There are 9 crystals that contain oxygen to choose from. We want a volume per atom of 30.6 Å³, with a tolerance of 0.4 Å³. The unnamed code computes one candidate at a time with r2SCAN.

The following table shows the mean atomic mass for each candidate. These values are known in advance.

```
candidate,structure,mean atomic mass (u)
WMoO6,Amm2,47
Cs2O,P6_3/mmc,94
AlGaO3,R32,29
YbTiWO6,P4mm,56
Sc3Ta2N3O4,I-4m2,50
TiTaO4,P-4m2,49
AlCuO2,P6_3/mmc,31
KAl4IO6,P6/mmm,31
Ti2Sn3O10,P4_2/mnm,41
```

Among crystals that contain oxygen, a higher mean atomic mass mostly goes with a larger volume per atom. Earlier results show this. We use it to pick the next candidate.

AlCuO2 is calculated first. Its volume per atom is 9.9 Å³. The result lies below the target. So we move to a higher mean atomic mass. Cs2O, with 94 u, gives 30.8 Å³. This crystal fits. The search is complete after two runs.